We search 11 crystals of space group P-62m that contain boron for one with a formation energy of −0.527 eV/atom to within 0.020 eV/atom. Candidates are calculated one after another using PBEsol in GPAW.

For each candidate, the volume per atom from earlier calculations is given in the table below.

| candidate | volume per atom (Å³) |
|---|---|
| Ni6BAs2 | 10.730 |
| NbRuB | 12.017 |
| HfRuB | 12.760 |
| NbMnB | 10.867 |
| FeMoB | 10.172 |
| NbCoB | 10.696 |
| HfCoB | 11.539 |
| Rb3Ta3B2O12 | 13.396 |
| Ni6BC2 | 8.512 |
| Ni6Si2B | 10.004 |
| Ni6Sn2B | 12.125 |

Earlier results for crystals of space group P-62m that contain boron show a tendency for the formation energy to be lower when the volume per atom is larger. This is used to guide the selection. Starting with Rb3Ta3B2O12, we obtain a formation energy of −2.662 eV/atom. The value falls short of the target, so we turn to a smaller volume per atom and calculate Ni6BC2 (8.512 Å³), which yields 0.100 eV/atom. A linear estimate from the last two results places the target near a volume per atom of 9.621 Å³. The closest remaining candidate is Ni6Si2B (10.004 Å³), which yields −0.536 eV/atom. The search thus ends with this crystal, which meets the target within the tolerance.